### Picking a crystal by its estimated Vickers hardness from crystals of three elements

Which of 10 crystals of three elements has an estimated Vickers hardness of 18 GPa, within 1 GPa? I calculate the estimated Vickers hardness with r2SCAN in VASP 6.6.1, one candidate at a time. Before starting, I list the volume per atom of the candidates, which earlier calculations have already provided.

```
candidate,volume per atom (Å³)
AlGa2N3 (P3m1),11.1
AlGa2Sb3 (P3m1),29.1
GaBAs2 (P-4m2),18.0
Al2PN (P-4m2),14.8
Ga6As5N (P31m),20.4
Al3GaSb4 (Amm2),29.4
Ga2InAs3 (I-4m2),24.6
In2PN (Pmc2_1),20.2
SiGe2Sn (P-4m2),24.8
Al2GaSb3 (I-4m2),29.3
```

I choose the candidates using a trend from earlier results: among crystals of three elements, the estimated Vickers hardness is mostly lower where the volume per atom is larger.

I begin the search with Al3GaSb4 and obtain 5 GPa. Since the value is too low, I move to AlGa2N3, whose volume per atom is smaller at 11.1 Å³. The result is 18 GPa. With this result I have found the crystal I was looking for.